## Screening crystals of space group Cm for a wanted band gap

Which of these 11 crystals of space group Cm has a band gap of 1.679 eV, to within 0.100 eV? We work through them one at a time with r2SCAN+D3(BJ) in GPAW. Keep in mind that the geometries were taken from a PBE relaxation done beforehand.

Below is the mean atomic mass of each candidate, known before the search starts.

```
candidate,mean atomic mass (u)
Cd4Te3Se,113.9
AlGa3O6,33.2
Al2Ga3InN6,38.5
GaIn2AsP2,72.7
Al5InN6,27.8
AlGaInAs3,72.7
Al2Ga2P3N,37.5
AlGa4InN6,42.1
Al4Ga4As3P5,47.9
Ga4Sb4As3P5,71.6
Al3Ga2InN6,34.9
```

To pick candidates we lean on earlier results for crystals of space group Cm: those with a higher mean atomic mass mostly have a smaller band gap. The first candidate is GaIn2AsP2. Its band gap comes out as 0.643 eV. Below target, so we go to Al4Ga4As3P5, whose mean atomic mass is lower at 47.9 u. Result: 1.669 eV. This is within the tolerance, so the search ends with this crystal after two runs.